Runs with PET-MAD-S 1.6+D3(BJ) in UPET are used to locate the strain along [11-20] under uniaxial stress at which the density of HfSe2 (CdI2 type) equals 7.39 g/cm³, within 0.01 g/cm³. Settings that can be run are limited to -1.6, -0.8, 0, +0.8 and +1.6 %.

The first calculation, at 0 %, yields 7.42 g/cm³.

With the value too high, +1.6 % is taken next, since stretching a crystal usually lowers its density. Obtained: 7.35 g/cm³.

From a linear estimate through the last two points, the target lies at about +0.69 %. The nearest setting available is +0.8 %, which gives 7.39 g/cm³.

That meets the target 7.39 g/cm³ within tolerance. Search stopped after three runs.